Using GPAW with PBE0@PBE, band gap is calculated candidate by candidate to find which of 11 crystals that contain sulfur reaches 3.413 eV within 0.070 eV. The structures used here come from relaxations with LDA.

Each candidate's mean atomic mass, available beforehand, is tabulated below.

```json
[
  {"candidate": "Zn2SeS", "structure": "R3m", "mean atomic mass (u)": 60.4},
  {"candidate": "Cd2SeS", "structure": "R3m", "mean atomic mass (u)": 84.0},
  {"candidate": "Si3GeSe4S4", "structure": "P1", "mean atomic mass (u)": 50.1},
  {"candidate": "BaSeS", "structure": "Cc", "mean atomic mass (u)": 82.8},
  {"candidate": "Li2Bi2Se3S", "structure": "Imm2", "mean atomic mass (u)": 87.6},
  {"candidate": "ZnCdHgS3", "structure": "Imm2", "mean atomic mass (u)": 79.1},
  {"candidate": "K2S", "structure": "antifluorite", "mean atomic mass (u)": 36.8},
  {"candidate": "SiGeSe2S2", "structure": "P1", "mean atomic mass (u)": 53.8},
  {"candidate": "ZnCd2Te2S", "structure": "Imm2", "mean atomic mass (u)": 96.2},
  {"candidate": "Li2SnBiAsS6", "structure": "P3", "mean atomic mass (u)": 55.4},
  {"candidate": "CaSeS", "structure": "Cc", "mean atomic mass (u)": 50.4}
]
```

Among crystals that contain sulfur, a higher mean atomic mass has mostly gone with a smaller band gap in earlier results. The choice of candidates follows this trend. Starting with SiGeSe2S2 yields 3.008 eV. Since the value is too low, Si3GeSe4S4 is tried next, having a lower mean atomic mass of 50.1 u. It yields 3.391 eV. Matching the target of 3.413 eV, this crystal is the one sought, found after two runs.